At which biaxial strain in the (001) plane does the volume per atom of GdSn3 (Cu3Au type) reach 25.88 Å³, within 0.03 Å³? I answer this with r2SCAN calculations in VASP. Runs are available at -2, -1, 0, +1 and +2 % and at no other settings.

The first run, at 0 %, gives 25.97 Å³.

So far the result is too high. Because stretching a crystal usually gives it more volume, the next run used -2 %. It gives 25.70 Å³.

Fitting a straight line to the last two runs, I expect the target near -0.7 %. The run at -1 %, the nearest option, gives 25.88 Å³.

This result lies within the tolerance of the target, and I stop after three runs.